Among 12 crystals that contain silver, a crystal with a density of 6.1 g/cm³ is sought, with a tolerance of 0.3 g/cm³. Each candidate is calculated in turn, using PBE in VASP. The mean atomic mass of each candidate is already known and listed below.

\begin{tabular}{lr}
\hline
candidate & mean atomic mass (u) \\
\hline
AgW3 (Cu3Au type) & 164.8 \\
KLi2AgF4 (I-4) & 29.6 \\
CaZrAg2Pb2 (P-62m) & 126.9 \\
AgTeSe2 (I4/mmm) & 98.4 \\
Ga2CuAgSe4 (I-4) & 78.3 \\
AgMo3 (Fm-3m) & 98.9 \\
Ni3Cu2AgBi2 (Pmm2) & 103.6 \\
Co3Ag5Ru2 (P-6m2) & 91.8 \\
RbK2Cr2AgO8 (P-3m1) & 36.0 \\
In2Ag4SnSb (Pmm2) & 112.7 \\
GaAgO2 (I-42d) & 52.4 \\
ScAg2Au (Heusler) & 114.4 \\
\hline
\end{tabular}

Within crystals that contain silver, earlier results show a trend. Those whose mean atomic mass is higher mostly have a density that is higher. This trend guides which candidate is taken next.

The first candidate, In2Ag4SnSb, gives 8.2 g/cm³. The result is above the target. The next candidate, Co3Ag5Ru2, has a lower mean atomic mass of 91.8 u and gives 10.3 g/cm³. The rule of thumb fails for Co3Ag5Ru2, whose result moved away from the target. The mean atomic mass does not determine everything. Since the result is too high, GaAgO2 is chosen next for its lower mean atomic mass of 52.4 u. It yields 6.2 g/cm³. This crystal is therefore the one that was sought.